We want the volume per atom of HfS2 (CdI2 type) to be 21.71 Å³, within 0.03 Å³, and vary the strain along [0001] under uniaxial stress to get there. The calculations use CHGNet 0.3.0+D3(BJ) in the chgnet package. The calculations are limited to -2, -1, 0, +1 and +2 %, and no other settings are possible.

Starting at 0 %, the value comes out as 21.88 Å³. So far the result is too high. From physics we know that stretching a crystal usually gives it more volume. Following that, the next run is at -1 %, which gives 21.72 Å³. With this, the target 21.71 Å³ is met within the tolerance. The search is complete.